For TiPtGe (half-Heusler), we look for the pressure that brings the minimum optical phonon frequency to 224.9 cm⁻¹, within 1.0 cm⁻¹. Each run uses PBEsol in VASP 6.6.1. Here the calculations cover 0, 3, 6 and 12 GPa and no other settings.

The first run, at 0 GPa, gives 198.2 cm⁻¹.

Starting at an end of the range, we get a value that is too low. That leaves one direction to search in. 6 GPa comes next and gives 212.1 cm⁻¹.

If we draw a straight line through the last two points, it reaches the target near 11.5 GPa. We run the closest available setting, 12 GPa, and get 224.4 cm⁻¹.

Close enough: the result sits within the tolerance, so the search ends here.

The table below lists every run from above, in the order we ran them.

| pressure (GPa) | min. optical phonon at Γ (cm⁻¹) |
|---|---|
| 0 | 198.2 |
| 6 | 212.1 |
| 12 | 224.4 |